Target minimum direct gap search across crystals that contain carbon

Which of 10 crystals that contain carbon reaches a minimum direct gap of 4.0 eV, within 0.1 eV? We compute candidates one by one using r2SCAN in VASP 6.6.1. The mean atomic mass is already known for every candidate:

| candidate | mean atomic mass (u) |
|---|---|
| CdAgHCO3 (P-6m2) | 40.2 |
| ZrSi3C4 (P3m1) | 27.9 |
| CsCdHCO3 (P-6m2) | 43.8 |
| Al3Ga5C6 (Pm) | 35.8 |
| LiC (Immm) | 9.5 |
| Sc2SeC (R3m) | 45.2 |
| SiPbC2 (P6_3mc) | 64.8 |
| CaC2 (C2/c) | 21.4 |
| SnC3 (P-4m2) | 38.7 |
| TiC (P6_3mc) | 29.9 |

Among crystals that contain carbon, a higher mean atomic mass mostly goes with a smaller minimum direct gap, according to earlier results. The search uses this to pick candidates.

1. We begin the search at SiPbC2, which yields 0.8 eV.
2. Too low. We pick CaC2 with a lower mean atomic mass of 21.4 u and obtain 3.0 eV.
3. Since the value is too low, we try LiC, which has a lower mean atomic mass (9.5 u). Result: 4.0 eV.

This crystal fits 4.0 eV, so the search closes after three runs.